The task here is to find the share of Si replaced by In at which PdPtIr2Si4 (Pm) has a lattice parameter c of 6.112 Å, allowing 0.010 Å either way. The calculations use PET-OMAD-S in UPET. The settings at which I am able to carry out runs are 0, 6.25, 12.5 and 25 %.

A run at 0 % comes first, and it yields 6.038 Å. Since I began at an extreme setting and the value was too low, every remaining candidate lies on one side of it. I therefore move to 6.25 % and obtain 6.117 Å. That is close enough to the target of 6.112 Å, and I stop after two runs.